For Mo (bcc), the strain along [111] under uniaxial stress is to be found at which the density equals 10.43 g/cm³ within 0.01 g/cm³. To this end, a series of calculations is performed in VASP with PBEsol. Runs were possible at -1.2, 0, +1.2 and +2.4 % only, and the discussion below is confined to these settings.

The search begins at 0 %, where the result is 10.39 g/cm³.
At -1.2 %, the calculation gives 10.43 g/cm³. This setting was selected because the preceding value was too low and because stretching a crystal usually lowers its density.
This lies within the tolerance, and the search therefore ends after two runs.